Runs with MACE-MPA-0 in MACE 0.3.16 are used to pin down the pressure at which the lattice parameter c of Zr2HfTiSe8 (R3m) equals 35.2999 Å, to within 0.0600 Å. Runs can only be done at 0, 2, 4 and 6 GPa. Nothing in between is available.

First run at 2 GPa: 35.6900 Å. Current result too high. Physically, pressure usually shortens the lattice parameters. That points towards 6 GPa, which returns 34.9809 Å.

By a linear estimate the target sits at about 4.2 GPa, so the next run is at the nearest available setting, 4 GPa. Result: 35.3079 Å. This meets the target of 35.2999 Å to within the tolerance, and the search ends.